Candidate search by elastic constant C12 across crystals that contain zinc

To find which of 16 crystals that contain zinc reaches an elastic constant C12 of 97 GPa (within 3 GPa), candidates were run one by one with PET-OMat-S in UPET. The table below lists the volume per atom of each candidate, taken from earlier calculations.

| candidate | structure | volume per atom (Å³) |
|---|---|---|
| ZrZnCu2S4 | I-4 | 20.237 |
| ZnPt6Sn | P4/mmm | 15.921 |
| Mg3Zn2CdTe6 | P3m1 | 33.184 |
| HfZn2Ga | P4/mmm | 16.468 |
| ZnCr2Te4 | spinel | 26.708 |
| Zn2CdSe3 | P6_3mc | 25.654 |
| Mn3ZnTe4 | P-3m1 | 23.517 |
| Mn3Zn2Co6Sb | P-3m1 | 12.075 |
| ZnPdO2 | R-3m | 11.971 |
| Zn8Co5 | I-43m | 12.792 |
| ZnPbS2 | P-4m2 | 27.252 |
| ZnSnAs2 | P3m1 | 26.419 |
| Ti3Zn5 | P4/mmm | 15.321 |
| ZnAl4 | R-3m | 16.218 |
| ZnCd2Te2Se | I-4m2 | 31.857 |
| ZnAu2GeTe4 | I-4 | 30.971 |

Guided by earlier results for crystals that contain zinc, where a larger volume per atom mostly came with a lower elastic constant C12, the search picks candidates accordingly. The first candidate is ZnAu2GeTe4, and its elastic constant C12 comes out as 38 GPa. Since the result falls short, HfZn2Ga is chosen for its smaller volume per atom of 16.468 Å³. Result: 85 GPa. The next choice follows a straight line through the last two results, which reaches the target at a volume per atom near 12.765 Å³. Nearest remaining is Zn8Co5 (12.792 Å³), with 97 GPa. Zn8Co5 meets the target with 97 GPa, after three runs.